One candidate at a time, LDA calculations in VASP give the density of 11 crystals that contain aluminium, until one reaches 3.37 g/cm³ within 0.20 g/cm³.

The table lists the known mean atomic mass of every candidate.

\begin{tabular}{lr}
\hline
candidate & mean atomic mass (u) \\
\hline
AlCuSe2 (I-42d) & 62.1 \\
Al2SbAs (R3m) & 62.7 \\
AlCuRh (half-Heusler) & 64.5 \\
ScAl3N4 (P3m1) & 22.7 \\
Al2B3P3N2 (Cm) & 20.7 \\
AlMo2 (fluorite) & 73.0 \\
Al2GaInN4 (P-42m) & 36.8 \\
Sc2AlN3 (I4/mmm) & 26.5 \\
Al2InSb2As (I-4m2) & 81.2 \\
Al4Ni8BiSb3 (Cm) & 72.0 \\
AlP (rock salt) & 29.0 \\
\hline
\end{tabular}

In crystals that contain aluminium, earlier results link a higher mean atomic mass mostly to a higher density. This trend guides which candidate comes next.

We start with Al2B3P3N2, which gives 2.96 g/cm³.

To raise the result, Sc2AlN3 is chosen for its higher mean atomic mass of 26.5 u. It gives 4.34 g/cm³.

Linear estimation from the last two results suggests a mean atomic mass near 22.4 u. Among the remaining crystals, ScAl3N4 with 22.7 u is closest and gives 3.40 g/cm³.

This lies within tolerance, so this crystal is the one sought.